We look for the biaxial strain in the (001) plane that brings the density of ZnSe (zinc blende) to 5.367 g/cm³ within 0.010 g/cm³, using Stillinger-Weber in LAMMPS. The set of possible settings consists of -2, -1, 0, +1 and +2 % and nothing in between.

At +2 %, the first calculation yields 5.163 g/cm³.

The current result is too low. We use the fact that stretching a crystal usually lowers its density and choose 0 % as the next setting. This run gives 5.263 g/cm³.

Through the last two results, a straight line hits the target near -2.1 %. At -2 %, the nearest setting we can use, we get 5.366 g/cm³.

The result meets the target 5.367 g/cm³ within the tolerance, and we stop here after three runs.